# BaSrTi2O6 (P4/mmm): finding the strain along [001] under uniaxial stress that gives the wanted uniaxial stress

For BaSrTi2O6 (P4/mmm), which strain along [001] under uniaxial stress gives a uniaxial stress of 3.768 GPa? A result within 0.400 GPa counts. We find out with PET-OMAD-S in UPET. Only a fixed set of settings can be run: -1.5, -0.75, +0.75 and +1.5 %.

At +0.75 %, the first run gives 1.905 GPa. The last value was too low. Since more stretching needs more tensile stress, the right move is toward +1.5 %. The result there is 3.689 GPa. That is within the tolerance, so the search stops here.